My aim is a crystal among 15 films with (110) faces with a work function of 4.273 eV, give or take 0.060 eV. I run PBEsol calculations in GPAW 26.7.0 for one candidate after another.

Here are the known values of the mean nearest-neighbour distance for the candidates, taken from earlier calculations.

| candidate | crystal structure | film | mean nearest-neighbour distance (Å) |
|---|---|---|---|
| ScRu(110) | CsCl type | 6.7 Å | 2.70 |
| TaWMo(110) | I4mm | 11.2 Å | 2.68 |
| WGe2(110) | I4/mmm | 14.0 Å | 2.60 |
| VAlFeCo(110) | F-43m | 8.0 Å | 2.36 |
| InTe(110) | rock salt | 4.4 Å | 2.93 |
| Al2NiCu(110) | P4/mmm | 4.1 Å | 2.47 |
| V2MnCo(110) | P4/mmm | 8.1 Å | 2.38 |
| TiNbRu2(110) | Heusler | 6.6 Å | 2.62 |
| FeCo2Si(110) | Heusler | 5.9 Å | 2.37 |
| Fe5Ni2(110) | – | 14 Å, Ni at the surface | 2.39 |
| ZrSi(110) | Cmcm | 14.0 Å | 2.56 |
| Al3CoNi2(110) | P4/mmm | 6.0 Å | 2.43 |
| MnGaCo2(110) | Heusler | 6.0 Å | 2.39 |
| LiMgSn(110) | half-Heusler | 6.7 Å | 2.72 |
| AlPd(110) | CsCl type | 4.3 Å | 2.58 |

Among films with (110) faces, earlier results show that a larger mean nearest-neighbour distance mostly goes with a smaller work function. I let this guide which candidate to try.

I started with AlPd(110). Its work function comes out as 4.857 eV. The value is above the target. I therefore chose LiMgSn(110), with its larger mean nearest-neighbour distance of 2.72 Å, and got 3.482 eV. Drawing a straight line through the two latest results suggests a mean nearest-neighbour distance of roughly 2.64 Å. The closest remaining crystal is TiNbRu2(110), at 2.62 Å, which yields 4.599 eV. From a linear estimate over the last two runs, the mean nearest-neighbour distance should be about 2.65 Å. The closest remaining candidate is TaWMo(110) at 2.68 Å, which gives 4.705 eV. Against the rule of thumb, TaWMo(110) took the result further from the target. The mean nearest-neighbour distance is clearly not the only factor, and the search goes on. Since the result is too high, I moved to ScRu(110), whose mean nearest-neighbour distance is larger at 2.70 Å. The result is 4.299 eV. This is the crystal I was looking for, so the search ends after five runs.